I had 16 crystals that contain iridium and wanted one with a density of states near the Fermi level of 0.757 states/eV per atom, give or take 0.040 states/eV per atom. Using PBEsol in FLEUR MaX-R8.1, I calculated the density of states near the Fermi level for one candidate after another. For every candidate, the mean atomic mass is already known:

```
candidate,structure,mean atomic mass (u)
AlCuIr,P3m1,94.25
PtIr,CsCl type,193.65
AlCoIrW,P4mm,115.49
CuIrSbAs,P3m1,113.11
AlCuIr,Fmmm,94.25
IrRu4,Cm,119.30
Ni2Cu2Ir,R-3m,87.34
Al2CoIr,P4/mmm,76.28
Al3Ir,Cu3Au type,68.29
Ti2Ta2NiIr5,P4mm,147.74
Li2ZnIr,F-43m,67.87
Nb3Ir,Pm-3n,117.73
IrO2,rutile,74.74
Co2NiIr,P2_1/m,92.19
Al2CuIr,P-6m2,77.43
Al4CuIr,Cmmm,60.62
```

To pick the next candidate, I leaned on a pattern seen in earlier results for crystals that contain iridium: where the mean atomic mass is higher, the density of states near the Fermi level is mostly higher as well. I started with Al2CuIr, which gives 0.555 states/eV per atom. Since the value is too low, I chose AlCuIr (P3m1), with a mean atomic mass of 94.25 u, which is higher. The result is 0.435 states/eV per atom. The result for AlCuIr (P3m1) moved away from the target, against the rule of thumb, so the mean atomic mass is not all that counts. I carried on with the search. Falling short of the target, I turned to a crystal with a higher mean atomic mass, IrRu4 at 119.30 u. It gives 0.772 states/eV per atom. This crystal fits the target of 0.757 states/eV per atom, and I stopped there after three runs.